Which of 12 crystals that contain europium has a mean nearest-neighbour distance of 1.99 Å, within 0.03 Å? The mean nearest-neighbour distance is calculated with PBE in VASP 6.6.1, one candidate at a time. For each candidate, the mean atomic mass is available in advance, as shown here.

```
candidate  structure  mean atomic mass (u)
Eu2O3          P-3m1                 70.38
EuCu       CsCl type                107.75
EuTe       rock salt                139.78
EuGe2         P6/mmm                 99.07
Eu3GaO         Pm-3m                108.32
EuGaRu2As       I4mm                 99.75
EuCdTeS          R3m                106.01
EuGeN2          P3m1                 63.15
EuPd2AsP        P4mm                 94.14
EuCd2SbAs       P3m1                114.69
Eu3Te2S        P-3m1                123.86
EuZn2As2       P-3m1                 86.51
```

For crystals that contain europium, earlier work suggests a general tendency: where the mean atomic mass is higher, the mean nearest-neighbour distance is mostly larger as well. The search makes use of this.

Beginning with EuGaRu2As, the mean nearest-neighbour distance is found to be 2.61 Å.

The last result lies above the target, which points to a crystal with a lower mean atomic mass. EuGeN2, at 63.15 u, produces 2.01 Å.

This crystal fulfils the requirement, and no further candidates need to be examined.